Finding the pressure that sets the density of RuC3Br2O3 (C2/m)

Goal: find the pressure that gives RuC3Br2O3 (C2/m) a density of 3.76 g/cm³, to within 0.04 g/cm³. Each run is an r2SCAN+D3(BJ) calculation in the unnamed plane-wave code. The search is limited to 0, 2, 4 and 8 GPa. Runs at other settings are not possible.

The first run, at 0 GPa, gives 3.30 g/cm³. Because pressure raises the density, a result that is too low calls for a move toward 4 GPa. That run gives 3.90 g/cm³. The target lies between the results at 0 GPa and 4 GPa. So we try 2 GPa, between them. It gives 3.68 g/cm³. No setting meets the target. 2 GPa and 4 GPa are neighbours, and the target of 3.76 g/cm³ lies between their results. Neither is within the tolerance. The closest is 2 GPa, with 3.68 g/cm³. A straight line between the two reaches 3.76 g/cm³ at about 2.7 GPa.

Below is the full list of runs, in the order they were made.

| pressure (GPa) | density (g/cm³) |
|---|---|
| 0 | 3.30 |
| 4 | 3.90 |
| 2 | 3.68 |